# Selecting by minimum direct gap among crystals that contain gallium

I sought, among 14 crystals that contain gallium, a crystal with a minimum direct gap of 1.56 eV within 0.10 eV. The minimum direct gap was computed with rSCAN in GPAW 26.7.0, one candidate at a time.

I begin with the mean nearest-neighbour distance of the candidates, known from earlier calculations and given in the table below.

```
candidate            structure  mean nearest-neighbour distance (Å)
AlGaCu2O4                P-3m1                               1.8854
Ga3Sb2As                 I-4m2                               2.5723
GaAlAs2                  P-4m2                               2.4572
LaGaO3        cubic perovskite                               2.1100
YGaO3         cubic perovskite                               2.0689
Al2Ga2Sb2AsP                Pm                               2.4740
GaP                zinc blende                               2.3718
GaP                   wurtzite                               2.3693
ScAl2GaN4                 P3m1                               1.9242
Al2GaAs2P                 P3m1                               2.4097
GaAlN2                   P-6m2                               1.9265
GaIn2As3                 I-4m2                               2.5610
Ga2AsP                      Cm                               2.3940
YGaO3                 P6_3/mmc                               2.0026
```

To choose among the candidates, I rely on a trend seen in earlier results for crystals that contain gallium: where the mean nearest-neighbour distance is larger, the minimum direct gap is mostly smaller. The first candidate is LaGaO3, with a minimum direct gap of 4.09 eV. As the value is too high, I went on to GaIn2As3, whose mean nearest-neighbour distance of 2.5610 Å is larger. The calculation gives 0.18 eV. A linear estimate from the last two results places the target near a mean nearest-neighbour distance of 2.4018 Å. The closest remaining candidate is Ga2AsP (2.3940 Å), which gives 1.53 eV. That matches the target of 1.56 eV, and the search among the crystals is complete.